This search concerns In2O3 (Pbca). We want its strain normal to the plane to come to −1.7 %, within 0.3 %, by choosing the biaxial strain in the (001) plane. Each setting is calculated with PBE in VASP 6.6.1. The calculations can be done only at -3, -1.5, +1.5 and +3 %.

A first run at +3 % gives −2.8 %. The last result was too low. The next step follows from the fact that a crystal that is stretched in a plane usually gets thinner across it. We therefore try +1.5 %. The run gives −1.5 %. The tolerance is met. The search took two runs in total.